Search for NiCu (Cmmm): at what pressure is the density equal to 9.47 g/cm³, within 0.02 g/cm³? Each run is a WC calculation in SIESTA. Runs are available only at 0, 3, 6, 9 and 12 GPa.

The first run is at 0 GPa. It gives 9.35 g/cm³.

The value is too low, and pressure raises the density. So 6 GPa comes next. It gives 9.56 g/cm³.

The last two runs, joined by a straight line, point to about 3.4 GPa. The closest available setting is 3 GPa, which gives 9.46 g/cm³.

This meets the target of 9.47 g/cm³. No further runs.